# Biaxial strain in the (11-20) plane as a means of setting the mean nearest-neighbour distance of AlGa2As2P (P3m1)

We seek the biaxial strain in the (11-20) plane at which the mean nearest-neighbour distance of AlGa2As2P (P3m1) equals 2.429 Å to within 0.002 Å. The calculations use GFN1-xTB as implemented in tblite. Runs are limited to -1.5, -0.75, 0, +0.75 and +1.5 %, and no intermediate settings are available.

Starting at 0 %, we obtain 2.442 Å. So far the value is too high. It is known that stretching a crystal usually moves its atoms apart. The search therefore moves to -1.5 %, which gives 2.418 Å. A straight line through the last two runs reaches the target at about -0.81 %. The nearest available setting is -0.75 %, which gives 2.430 Å. The deviation from the target is now within the tolerance. In all, three runs were made.